This search aimed to find the share of Ge replaced by Sn that brings the longitudinal speed of sound of Mg2Ge (antifluorite) to 4.880 km/s, within 0.040 km/s. All runs used PBEsol in VASP. Calculations could be set up at 0, 25, 50, 75 and 100 % and at no other settings.

The first run, at 25 %, gave 5.563 km/s.

Too high. With only one point the direction was unclear, so we ran a second calculation at 75 %, which gave 4.891 km/s. This was within the tolerance, so the search ended after two runs.